Finding a crystal with a chosen band gap among single layers that contain arsenic

The target is a band gap of 1.832 eV, within 0.200 eV, among 13 single layers that contain arsenic. Calculations with r2SCAN+D3(BJ) in VASP were done for one candidate at a time.

Earlier calculations give the mean nearest-neighbour distance for every candidate, as shown in the following table.

| candidate | mean nearest-neighbour distance (Å) |
|---|---|
| BAs | 1.943 |
| As2Te3 | 2.698 |
| TiZnAs2S8 | 2.198 |
| As2O3 | 1.782 |
| SbAsI3Cl3 | 2.498 |
| As2S3 | 2.264 |
| WAsBr | 2.580 |
| As2Se3 | 2.470 |
| AsPO4 | 1.575 |
| SbAsI6 | 2.897 |
| GeAs | 2.439 |
| AsPTe3 | 2.639 |
| In2BiAs | 2.841 |

The choice of candidates was guided by earlier results for single layers that contain arsenic, in which a larger mean nearest-neighbour distance is mostly accompanied by a smaller band gap. First, WAsBr was calculated, and the result is 0.963 eV. Since the result is too low, I moved to GeAs, whose mean nearest-neighbour distance is smaller at 2.439 Å, and this gives 1.803 eV. This lies close enough to the target of 1.832 eV, so the search ended with this crystal after two runs.